The aim is to find, among 13 films that contain zinc, a crystal whose surface energy is 0.485 J/m² within 0.030 J/m². Each candidate is calculated in turn with SevenNet-0+D3(BJ) in SevenNet. For each candidate, the mean nearest-neighbour distance has been calculated before. These values are summarised in the table that follows.

\begin{tabular}{lrrr}
\hline
candidate & crystal structure & film & mean nearest-neighbour distance (Å) \\
\hline
MgZnO2(11-20) & P3m1 & 4.9 Å & 1.92 \\
InGaZnO4(11-20) & R3m & 6.7 Å & 1.95 \\
Ba3ZnN2O(110) & P4/mmm & 11.5 Å & 2.27 \\
ZnTe(10-10) & wurtzite & 7.4 Å & 2.58 \\
ZnO(110) & zinc blende & 8.1 Å & 1.94 \\
CdZnS2(11-20) & P3m1 & 3.9 Å & 2.33 \\
Mg3Zn2O5(010) & Immm & 8.6 Å & 2.10 \\
Mg2ZnCdS4(11-20) & P3m1 & 8.1 Å & 2.38 \\
ZnHg2Te2Se(100) & I-4m2 & 9.0 Å & 2.62 \\
ZnCdTeSe(11-20) & R3m & 4.4 Å & 2.50 \\
Zn5Te2Se2S(11-20) & R3m & 8.1 Å & 2.44 \\
Zn6Te5Se(100) & C2 & 12.7 Å & 2.55 \\
Sr2ZnBiP(010) & P2\_1/m & 8.9 Å & 2.61 \\
\hline
\end{tabular}

Earlier results for films that contain zinc show that those with a larger mean nearest-neighbour distance mostly have a lower surface energy. This guides the choice among the candidates.

The search starts with ZnTe(10-10), which gives 0.395 J/m². The value lies below the target. The next choice is ZnCdTeSe(11-20), with a smaller mean nearest-neighbour distance of 2.50 Å. It gives 0.362 J/m². The value for ZnCdTeSe(11-20) went the wrong way. This shows that the mean nearest-neighbour distance is not the only factor. Since the value is too low, Zn5Te2Se2S(11-20) is taken next for its smaller mean nearest-neighbour distance of 2.44 Å. The result is 0.459 J/m². This crystal is the one that was sought. Its value matches the target of 0.485 J/m² within the tolerance.